Minimum direct gap of Al3GaO6 (R3) as a function of pressure

For Al3GaO6 (R3), we look for the pressure at which the minimum direct gap equals 7.85 eV within a tolerance of 0.03 eV. The answer is found by running G0W0@PBE calculations in VASP 6.6.1 at several settings. The crystal structures used here had already been relaxed with PBEsol before these calculations were run. Runs can be carried out at 0, 4, 8 and 12 GPa and at no other settings.

The initial run is made at 12 GPa and gives 8.02 eV.
The search began at one end of the settings, where the result turned out too high. Only one direction was left open after that, and the following run, at 8 GPa, gave 7.84 eV.
This meets the target of 7.85 eV within the tolerance, and the search stopped after two runs in total.